## Strain along [0001] under uniaxial stress and the transverse strain of ZnIn2SnO6 (R3): locating a target value

The task is to find the strain along [0001] under uniaxial stress at which ZnIn2SnO6 (R3) has a transverse strain of −0.58 %. A deviation of 0.06 % is allowed. Each run is a calculation with PBEsol, done in the unnamed plane-wave code. Only the following settings can be computed: -2.4, -1.2, +1.2 and +2.4 %.

We start at +1.2 %. The result is −0.28 %. We have a value that is too high. It is known that a crystal that is stretched in one direction usually shrinks across it. This points to +2.4 % as the next setting. That run gives −0.56 %. The target of −0.58 % is reached within the tolerance. The search ends after two runs.